Here we search 12 films with (11-20) faces that contain oxygen for an electron affinity of 3.95 eV within 0.10 eV. We run PBE calculations in Quantum ESPRESSO, one candidate after the other.

For each candidate, the mean nearest-neighbour distance is known from previous calculations. We list these values first.

| candidate | crystal structure | film | mean nearest-neighbour distance (Å) |
|---|---|---|---|
| YScO3(11-20) | P3m1 | 5.3 Å | 2.045 |
| Cs2O(11-20) | R-3m | 12.8 Å | 2.715 |
| AlInHgO4(11-20) | R3m | 8.4 Å | 1.933 |
| LaLuO3(11-20) | P3m1 | 5.6 Å | 2.146 |
| LaGaO3(11-20) | R-3c | 5.6 Å | 2.022 |
| MgZnO2(11-20) | R-3m | 9.1 Å | 2.052 |
| YAlO3(11-20) | R-3c | 5.3 Å | 1.930 |
| LaAgO2(11-20) | R-3m | 5.8 Å | 2.112 |
| MgZnCdO3(11-20) | P3m1 | 6.7 Å | 1.964 |
| LiTaO3(11-20) | R3c | 7.8 Å | 1.913 |
| ZnGeO3(11-20) | R3c | 10.2 Å | 1.886 |
| PbSb2O6(11-20) | P-31m | 8.1 Å | 2.022 |

Earlier results for films with (11-20) faces that contain oxygen show that those with a larger mean nearest-neighbour distance mostly have a smaller electron affinity. We use this to guide the choice.

Our first calculation is for LaGaO3(11-20), with a result of 2.94 eV. To bring the result up, we pick a crystal with a smaller mean nearest-neighbour distance, namely LiTaO3(11-20) at 1.913 Å. The calculation gives 3.89 eV. That is within the tolerance, so this crystal is the one we wanted.